Calculations with PBE in VASP are used to find out which pressure brings the minimum direct gap of LaScO3 (P3m1) to 3.647 eV, to within 0.010 eV. Calculations can only be carried out at the following settings: 0, 2, 4 and 8 GPa.

At 2 GPa, the first calculation gives 3.728 eV. This is higher than the target. To see which direction helps, a second run is made at 4 GPa, with a result of 3.794 eV.

From the last two runs, a straight line would reach the target near -0.5 GPa. Since the nearest available setting is 0 GPa, the next run uses it and gives 3.648 eV. This is within the tolerance of the target, so the search ends here.

To make the steps easier to follow, every run described above is listed in the table below in the order it was made.

| pressure (GPa) | minimum direct gap (eV) |
|---|---|
| 2 | 3.728 |
| 4 | 3.794 |
| 0 | 3.648 |